### The search for a specified band gap among crystals that contain oxygen

The task is to find, among 9 crystals that contain oxygen, a crystal whose band gap is 1.86 eV, with a tolerance of 0.20 eV. Each candidate is calculated in turn using PW91 in FLEUR. All structures had first been relaxed with PBEsol, and the calculations were then done on them. The mean atomic mass of each candidate is known already. The values are these:

| candidate | structure | mean atomic mass (u) |
|---|---|---|
| AlHO2 | Pmn2_1 | 15 |
| TiGeSn2O8 | P-1 | 40 |
| LaGaO3 | cubic perovskite | 51 |
| TiCdAg2O4 | P-3m1 | 55 |
| LaCoO3 | cubic perovskite | 49 |
| Mg3ZnO4 | Pm-3m | 25 |
| ZrGeO4 | I4_1/a | 38 |
| La2TiRuO6 | P4/mmm | 52 |
| PbTiO3 | P4mm | 61 |

For crystals that contain oxygen, previous results indicate that the band gap is mostly smaller where the mean atomic mass is higher. The search makes use of this when choosing the next crystal. First, LaGaO3 is calculated, giving 3.46 eV. Since the value exceeds the target, the next candidate should have a higher mean atomic mass. This is PbTiO3, at 61 u, which yields 1.71 eV. The result fits the target, so this is the crystal in question. In all, two runs were made.